The target is a mean nearest-neighbour distance of 1.847 Å for ScGaCu2O4 (P-3m1), with a tolerance of 0.002 Å. The setting varied is the pressure. Each run uses PBEsol in the unnamed plane-wave code. Only the settings 0, 3, 6 and 12 GPa were available for the runs.

The first run, at 6 GPa, gives 1.862 Å. The value obtained so far is too high. Since pressure usually brings the atoms closer together, the search moves to 12 GPa. This run gives 1.847 Å. The result is within the tolerance. No further runs are needed.